Using PBE+D3 in GPAW, we calculate the band gap of 12 crystals of two elements one by one until we find a band gap of 1.39 eV within 0.07 eV. The crystal structures had been relaxed with PBEsol before these calculations.

The following table gives the known mean atomic mass of each candidate.

| candidate | structure | mean atomic mass (u) |
|---|---|---|
| InAs | zinc blende | 95 |
| BeO | P4_2/mnm | 13 |
| MgTe2 | Pa-3 | 93 |
| CdS | wurtzite | 72 |
| In2O3 | Pbcn | 56 |
| SiC | zinc blende | 20 |
| SnO2 | P3_221 | 50 |
| GaAs | zinc blende | 72 |
| AlAs | zinc blende | 51 |
| CdAs | Pbca | 94 |
| ZnCu | CsCl type | 64 |
| SiC | Cm | 20 |

For crystals of two elements, earlier results suggest a simple rule: a higher mean atomic mass usually means a smaller band gap. We let this rule steer the search.

We start with CdS and obtain 1.22 eV. The result is below target, so ZnCu, with a lower mean atomic mass of 64 u, is next. It gives 0.00 eV. Against the expected trend, ZnCu takes us further from the target. The mean atomic mass alone does not decide the outcome, and we go on. With the value too low, the next choice is SnO2, which has a lower mean atomic mass of 50 u and gives 1.83 eV. Drawing a straight line through the last two results, we expect the target at a mean atomic mass of roughly 53 u. We take AlAs (51 u) and obtain 1.45 eV. We have found the crystal we were looking for, after four runs.